Target: a mean nearest-neighbour distance of 1.9873 Å for ZnO (wurtzite), within 0.0010 Å. The biaxial strain in the (0001) plane is varied in PBEsol runs with Quantum ESPRESSO 7.5. The only available settings are 0, +1.2, +2.4 and +3.6 %.

At 0 %, the first run gives 1.9695 Å. Because stretching a crystal usually moves its atoms apart, a value that is too low points to +2.4 % as the next setting. It gives 1.9872 Å. This is within tolerance of the target, so the search ends.